The question was which of 10 crystals of three elements has a maximum zone-centre phonon frequency without LO shift of 169.7 cm⁻¹, within 30.0 cm⁻¹. The maximum zone-centre phonon frequency without LO shift had to be calculated with PET-OMAD-S in UPET 0.3.1 for one candidate at a time.

The following table gives the volume per atom of the candidates, taken from earlier calculations.

| candidate | structure | volume per atom (Å³) |
|---|---|---|
| HfTaN | P31m | 14.0 |
| BaHfPt2 | Amm2 | 25.1 |
| NaHO | P2_1/m | 10.3 |
| BaSrHg10 | P6/mmm | 26.6 |
| Sc3TiN4 | Pm-3m | 10.6 |
| In3SbP2 | I-4m2 | 28.2 |
| Ni2NCl | P-4m2 | 12.6 |
| Li2W3O9 | P-3m1 | 12.2 |
| TaSi7C8 | P3m1 | 10.8 |
| ReW3O12 | Cm | 13.7 |

In earlier results for crystals of three elements, the volumes per atom and maximum zone-centre phonon frequencies without LO shift mostly move in opposite directions, a larger volume per atom going with a lower maximum zone-centre phonon frequency without LO shift. I used this when choosing among the candidates. The search began with Sc3TiN4, which gave 585.9 cm⁻¹. To bring the value down, the next crystal needed a larger volume per atom. I took HfTaN, with 14.0 Å³, and the result was 569.5 cm⁻¹. Since this exceeds the target, I turned to a crystal with a larger volume per atom, namely BaSrHg10 (26.6 Å³), and obtained 129.4 cm⁻¹. A straight line through the last two results puts the target at a volume per atom of about 25.4 Å³. Of the candidates left, BaHfPt2 comes nearest, at 25.1 Å³, and it gave 150.1 cm⁻¹. This crystal is therefore the one sought, found after four runs.